The target is a mean nearest-neighbour distance of 2.718 Å for TaAgW3 (Cm), with a tolerance of 0.001 Å. The setting varied is the pressure. Each run uses r2SCAN in VASP. The set of possible settings was limited to 0, 2.5, 5 and 7.5 GPa.

We begin at 5 GPa. The result is 2.700 Å. The value obtained so far is too low. Since pressure usually brings the atoms closer together, the search moves to 2.5 GPa. This run gives 2.709 Å. By a linear estimate, the target lies at roughly 0.0 GPa. The run is made at 0 GPa, the nearest available setting. It returns 2.717 Å. This is close enough to the target value of 2.718 Å. The search therefore ends.